### Screening crystals of space group I4/mmm that contain tungsten by formation energy

The aim is to find, among 13 crystals of space group I4/mmm that contain tungsten, a crystal whose formation energy is -0.20 eV/atom within 0.03 eV/atom. We use PBE in GPAW and calculate one candidate at a time.

For each candidate the volume per atom is already known from earlier calculations:

| candidate | volume per atom (Å³) |
|---|---|
| Pt3W | 15.480 |
| TiAl2W | 15.644 |
| WSi2 | 13.708 |
| AlFe2W | 12.723 |
| Hf2WC3 | 11.788 |
| Al3W | 15.267 |
| WGe2 | 15.423 |
| Zr2WC3 | 11.986 |
| W2Mo | 15.996 |
| V2WC3 | 9.620 |
| Ni2W | 12.502 |
| Ti2WC3 | 10.227 |
| Ag3W | 16.997 |

Among crystals of space group I4/mmm that contain tungsten, a larger volume per atom has in earlier results mostly gone with a higher formation energy, and we use this to pick the next candidate.

The search begins with V2WC3. Its calculated formation energy is -0.27 eV/atom.

Too low, so we pick a larger volume per atom. For Ti2WC3, with 10.227 Å³, we get -0.62 eV/atom.

The rule of thumb fails for Ti2WC3, whose result lies further from the target. So the volume per atom is only part of the story, and we go on. Since the value is too low, we move to AlFe2W, which has a larger volume per atom (12.723 Å³). The result is -0.22 eV/atom.

So this is the crystal that matches the target of -0.20 eV/atom, and the search ends.